Target: a lattice thermal conductivity at 300 K of 92.01 W/(m K) for ScAlN2 (P-4m2), within 0.20 W/(m K). Setting varied: pressure. Method: PET-MAD-S 1.6 in UPET 0.3.1. The data set covers 0, 1.5, 3 and 4.5 GPa and no other settings.

The search begins at 0 GPa, with a result of 90.23 W/(m K). At the end setting of the first run, the value was too low. So the search can only move one way. 3 GPa comes next, with a result of 93.44 W/(m K). The last two runs give a linear estimate of about 1.7 GPa. The next run is at 1.5 GPa, the nearest available setting. It gives 92.01 W/(m K). This is within the tolerance. The search ends here.